## Finding a crystal with a given volume per atom among crystals of four elements

Calculations with r2SCAN+D3(BJ) in VASP were used to find, among 11 crystals of four elements, one whose volume per atom is 13.38 Å³, within 0.30 Å³. One candidate was calculated at a time.

For each candidate, the mean atomic mass, which was known beforehand, is given in the following table.

| candidate | structure | mean atomic mass (u) |
|---|---|---|
| Sn5TeSe8S | P3m1 | 92.3 |
| TaPtTe2S2 | P2/m | 115.9 |
| ZrSnSe3S | Pm | 79.8 |
| Ge3SnSe4S4 | P1 | 65.1 |
| AlGaSbP | P3m1 | 62.4 |
| CaLi4HgSn2 | R-3m | 63.2 |
| GaInSeS2 | Cmc2_1 | 65.5 |
| Bi2Sb2Te5Se | C2/m | 137.8 |
| AlB3P2N2 | P2_1/m | 18.7 |
| SrSbSe2F | P4/nmm | 77.3 |
| GaIn3SbAs3 | R3m | 95.1 |

Among crystals of four elements, earlier results indicate that the volume per atom is mostly larger where the mean atomic mass is higher. This served as a guide in the search. For GaInSeS2, the first candidate, the volume per atom came out as 23.30 Å³. To bring the result down, AlB3P2N2 was taken next, as its mean atomic mass of 18.7 u is lower. It gave 13.20 Å³. This lies within the tolerance, and the search was stopped after two runs, with this crystal as the result.